I look among 12 crystals of the CsCl type for one with a Fermi velocity of 3.217 ×10⁵ m/s, within 0.100 ×10⁵ m/s. Each candidate is calculated separately with PBE in GPAW 26.7.0. For each candidate, the volume per atom is known from earlier work, and I collect the values in the following table.

| candidate | volume per atom (Å³) |
|---|---|
| YCu | 21.1 |
| PbBi | 31.9 |
| MgZr | 21.8 |
| CuPd | 13.8 |
| CuRh | 13.3 |
| ScGa | 18.9 |
| PtIr | 15.4 |
| BaZn | 34.7 |
| YAg | 24.1 |
| YAu | 23.4 |
| TiNi | 13.6 |
| YRh | 20.3 |

Among crystals of the CsCl type, earlier results show that a larger volume per atom mostly comes with a higher Fermi velocity. So I use the volume per atom to decide which candidate to try. The first candidate is ScGa, and its Fermi velocity comes out as 4.064 ×10⁵ m/s. This is too high, so I take a crystal with a smaller volume per atom next: PtIr, whose volume per atom is 15.4 Å³. It gives 3.578 ×10⁵ m/s. I need a lower value, so I go to a crystal with a smaller volume per atom. For CuPd, with 13.8 Å³, I get 3.727 ×10⁵ m/s. This does not follow the rule of thumb: the result for CuPd is further from the target. So volume per atom is not everything, and the search goes on. I need a lower value, so I go to a crystal with a smaller volume per atom. For CuRh, with 13.3 Å³, I get 3.269 ×10⁵ m/s. This is the crystal I was after, which ends the search.